Finding a crystal with a set density among crystals that contain carbon

The question is which of 16 crystals that contain carbon has a density of 7.578 g/cm³, within 0.300 g/cm³. The density is calculated with LDA in the unnamed code, one candidate at a time. For each candidate, the mean atomic mass is already known. It is given below.

```json
[
  {"candidate": "HfC", "structure": "rock salt", "mean atomic mass (u)": 95.3},
  {"candidate": "Si6SnC", "structure": "P-42m", "mean atomic mass (u)": 37.4},
  {"candidate": "Ta4Ge3C", "structure": "P-43m", "mean atomic mass (u)": 119.2},
  {"candidate": "Nb4GeC3", "structure": "P-43m", "mean atomic mass (u)": 60.0},
  {"candidate": "Ti4Ge3C", "structure": "P-43m", "mean atomic mass (u)": 52.7},
  {"candidate": "Hf2Si3Sn2C3", "structure": "R3m", "mean atomic mass (u)": 71.5},
  {"candidate": "Ni7CuC2", "structure": "P4/mmm", "mean atomic mass (u)": 49.8},
  {"candidate": "SiC", "structure": "P6_3mc", "mean atomic mass (u)": 20.0},
  {"candidate": "Nb2GeC", "structure": "P3m1", "mean atomic mass (u)": 67.6},
  {"candidate": "Si2Pb3C", "structure": "I-4m2", "mean atomic mass (u)": 115.0},
  {"candidate": "GeSn2C", "structure": "P3m1", "mean atomic mass (u)": 80.5},
  {"candidate": "Ti3TaC4", "structure": "P-43m", "mean atomic mass (u)": 46.6},
  {"candidate": "PdC6", "structure": "P6/mmm", "mean atomic mass (u)": 25.5},
  {"candidate": "MoSiC2", "structure": "P6_3mc", "mean atomic mass (u)": 37.0},
  {"candidate": "Ti2AlC", "structure": "P6_3/mmc", "mean atomic mass (u)": 33.7},
  {"candidate": "Mn6ZnGeC2", "structure": "P4/mmm", "mean atomic mass (u)": 49.2}
]
```

The choice of candidates relies on earlier results for crystals that contain carbon. There, the density mostly rises with the mean atomic mass. Those with a higher mean atomic mass mostly have a higher density. Nb4GeC3 is calculated first. It gives 6.358 g/cm³. The result falls short. The search moves to a higher mean atomic mass. The candidate is Hf2Si3Sn2C3, at 71.5 u. The result is 7.553 g/cm³. This crystal is the one sought. The search ends after two runs.